Which of 13 films that contain magnesium has a surface energy of 1.02 J/m², within 0.05 J/m²? To answer this, the surface energy is computed with SevenNet-0, using SevenNet 0.13.0, for one candidate at a time. The following table summarizes the mean nearest-neighbour distance of the candidates, as obtained in earlier calculations.

```
candidate       crystal structure    film  mean nearest-neighbour distance (Å)
Mg3N2(10-10)             P6_3/mmc  12.0 Å                                2.074
MgZn4O5(100)                 C2/m   4.3 Å                                1.904
Mg3NiC4(010)                 Immm   8.6 Å                                1.734
MgSnSb2(11-20)                R3m   9.3 Å                                2.803
Mg5ZnO6(010)                 Cmmm   6.3 Å                                2.118
Mg2SiSnN4(100)                I-4   4.7 Å                                1.896
MgCdSeS(11-20)               P3m1   8.4 Å                                2.494
MgAl(10-10)                  R-3m   3.5 Å                                2.853
MgSiO3(001)                  C2/m  22.1 Å                                1.708
Mg4AlSb(11-20)               R-3m   4.7 Å                                2.860
Mg3Zn2O5(100)                C2/m  17.3 Å                                2.057
MgZnSe2(11-20)                R3m   8.3 Å                                2.467
MgMnS2(010)                    Cm   5.5 Å                                2.424
```

Earlier results for films that contain magnesium indicate that the mean nearest-neighbour distance and the surface energy mostly move in opposite directions. Candidates with a larger mean nearest-neighbour distance are therefore expected to have a lower surface energy.

The first candidate is MgZnSe2(11-20), whose surface energy comes out as 0.40 J/m².

The result lies below the target, so the search turns to Mg3Zn2O5(100), whose mean nearest-neighbour distance of 2.057 Å is smaller. Its calculated value is 2.22 J/m².

From the last two results, a linear estimate puts the target at a mean nearest-neighbour distance of about 2.327 Å. The best match among the remaining candidates is MgMnS2(010), with 2.424 Å. It gives 0.49 J/m².

Because the last result is too low, the search moves to a crystal with a smaller mean nearest-neighbour distance, namely Mg3N2(10-10) (2.074 Å). The result is 1.11 J/m².

The last two results, joined by a straight line, indicate a mean nearest-neighbour distance of about 2.125 Å. The next candidate is therefore Mg5ZnO6(010), whose mean nearest-neighbour distance of 2.118 Å is closest, and the calculation gives 0.87 J/m².

The search ended without a match. Judging from the results so far and the rule that guided the search, the sought crystal should have a mean nearest-neighbour distance between 2.074 Å and 2.118 Å, but none of the untried candidates falls in that range. The closest result, 1.11 J/m², belonged to Mg3N2(10-10).